Calculations with PBE in GPAW are used to locate the biaxial strain in the (001) plane at which the mean nearest-neighbour distance of Si6SnC (P-42m) equals 2.1701 Å to within 0.0006 Å. Runs are available only at -1.5, -1, -0.5 and 0 %.

We begin at 0 % and obtain 2.1781 Å. The current value is too high, and stretching a crystal usually moves its atoms apart. This points to -1 % as the next setting. It gives 2.1699 Å.

The search is complete after two runs, since this value is within the tolerance. By interpolation between runs, a value of exactly 2.1701 Å corresponds to about -0.976 %.